### Screening crystals that contain tantalum by transverse speed of sound

Our search covers 12 crystals that contain tantalum. The target is a transverse speed of sound of 3.51 km/s with a tolerance of 0.09 km/s. Each step is one calculation with PBE in the unnamed code.

We start from values found in earlier calculations. The following table gives the volume per atom for each candidate.

```
candidate  structure  volume per atom (Å³)
TaP           I4_1md                 15.88
TaAgS3           R3c                 20.67
TaW3Si8       I4/mmm                 13.92
TaAgO3          Cmcm                 17.79
Ta3NbP4           C2                 15.90
Ta2SiC        P4/mmm                 14.15
LiTaO3          Cmcm                 14.41
TaAlPb2O6       Amm2                 12.57
TiTaSi2         Pmmm                 15.27
TaNbP2O10       P4mm                 12.45
TaSiC2         P-4m2                 12.50
TiTaN2          R-3m                 10.20
```

Among crystals that contain tantalum, a larger volume per atom has mostly gone with a lower transverse speed of sound in earlier results. This helps us decide which candidate to try.

Our first calculation is for TaAgO3. The transverse speed of sound is 1.40 km/s. Too low. To bring the value up, we move to a smaller volume per atom. The next candidate is TiTaN2 with 10.20 Å³, and it gives 3.94 km/s. The last two results define a straight line. It reaches the target at a volume per atom of roughly 11.48 Å³, so we take TaNbP2O10, with 12.45 Å³. The result is 3.50 km/s. That is close enough to 3.51 km/s, and the search ends with this crystal.